The question here is at which share of Rb replaced by K the density of Rb2NiO2 (I4/mmm) reaches 3.183 g/cm³, within 0.050 g/cm³, and we answer it with PBE calculations in VASP 6.6.1. The settings open to us are 0, 25, 50, 75 and 100 %, and no runs are possible in between.

The first run, at 25 %, gives 3.438 g/cm³. This is too high, and a single run does not tell us which way to go, so a second run is made at 75 %. It gives 2.965 g/cm³. Drawing a straight line through the last two results puts the target near 52 %, so we run at 50 %, the closest setting available, and get 3.209 g/cm³. This lies within the tolerance of the target, so the search ends here, after three runs.